Target: a band gap of 0.74 eV for CuSnH12N2O6 (P-1), within 0.01 eV. Variable: biaxial strain in the (100) plane. Method: rev-vdW-DF2 in VASP 6.6.1. The available settings are limited to -3, -1.5, 0, +1.5 and +3 %.

The search begins at -1.5 %, with a result of 0.67 eV. The result falls short of the target, but one point does not fix the direction. Second run at -3 %: 0.65 eV. From a straight line through the two latest results, the target is expected near +3.7 %. At +3 %, the nearest setting available, the result is 0.75 eV. This meets the target of 0.74 eV within tolerance, so no further runs are needed.